# Search among crystals of space group P2_1 for a given mean nearest-neighbour distance

Which of 10 crystals of space group P2_1 has a mean nearest-neighbour distance of 3.0571 Å, within 0.0200 Å? The mean nearest-neighbour distance is calculated for one candidate at a time with PBE in Quantum ESPRESSO 7.5.

Each candidate's mean atomic mass, known beforehand, is given in the table below.

\begin{tabular}{lr}
\hline
candidate & mean atomic mass (u) \\
\hline
CoAsP & 55 \\
CoPdSi2 & 55 \\
InSn2 & 117 \\
NaBiP2Se6 & 77 \\
HfVO4 & 49 \\
TiGeAs2O & 57 \\
Al2GaAsN2 & 38 \\
Co3NiSi4 & 43 \\
Co2SbAsS2 & 63 \\
MnCrSi2 & 41 \\
\hline
\end{tabular}

Earlier results for crystals of space group P2_1 show that those with a higher mean atomic mass mostly have a larger mean nearest-neighbour distance. This guides the choice of candidate.

Al2GaAsN2 is taken first. Its mean nearest-neighbour distance is 2.0239 Å. The result falls short of the target. The next candidate is therefore InSn2, whose mean atomic mass is higher at 117 u, and it yields 3.0587 Å. That result is within the tolerance, and this crystal is therefore the one sought.